We calculate the maximum atomic spin moment of 10 crystals that contain gadolinium one by one with PBE+U in VASP until one reaches 6.88 μB within 0.01 μB.

The following table shows the volume per atom of each candidate, taken from earlier calculations.

```
candidate,volume per atom (Å³)
GdVTlO4 (Pnma),15.28
GdLu2Al9Ni6 (P6/mmm),15.70
GdIrC2 (Pnma),12.64
Gd3ZnAlS7 (P6_3),21.75
GdY3Fe4O12 (Pm),11.62
GdNiGe (Pnma),18.35
Ca3Gd4Pt4Sn13 (P4/m),25.64
Gd4Ga6Ir7 (Im-3m),17.91
Gd3Ni13C2 (P6/mmm),12.90
Gd2Al5Ag5 (Pmmm),19.44
```

Earlier results establish a rule that holds for crystals that contain gadolinium: the volume per atom and the maximum atomic spin moment mostly rise together. This rule steers the search. The search starts at Gd3Ni13C2, whose maximum atomic spin moment is 6.93 μB. The value exceeds the target, so we move to GdY3Fe4O12, whose volume per atom of 11.62 Å³ is smaller. It gives 6.84 μB. A linear estimate from the last two results places the target near a volume per atom of 12.19 Å³. The nearest remaining candidate is GdIrC2 (12.64 Å³), which yields 6.88 μB. The value lies within the tolerance, so this is the crystal in question and no further candidates need checking.